Goal: the biaxial strain in the (100) plane where Si2GeSn3N8 (Pm)'s volume per atom comes to 13.373 Å³, within 0.020 Å³. Calculations are done with PET-OMAD-S+D3(BJ) in UPET. The choice of setting is limited to -0.75, 0, +0.75 and +1.5 %.

The first run is at 0 %. It gives 13.116 Å³. So far the value is too low. Since stretching a crystal usually gives it more volume, we move to +1.5 %. The result is 13.380 Å³. This meets the target 13.373 Å³. No further runs are needed.